# On the biaxial strain in the (010) plane required for a given density of Pd3PtSi4 (Pm)

To find the biaxial strain in the (010) plane at which Pd3PtSi4 (Pm) has a density of 8.579 g/cm³ (within 0.008 g/cm³), I ran a series of r2SCAN calculations in VASP. The available settings are limited to 0, +1.2, +2.4 and +3.6 %, so the answer has to be taken from among these.

At 0 %, the calculation gives 8.742 g/cm³. At this point the result is too high. It is known that stretching a crystal usually lowers its density, so the search moves to +2.4 %. This gives 8.621 g/cm³. Linearly, the target would be reached at about +3.2 %. The nearest setting available is +3.6 %, and it yields 8.575 g/cm³. This meets the target within the tolerance. The search is complete after three runs.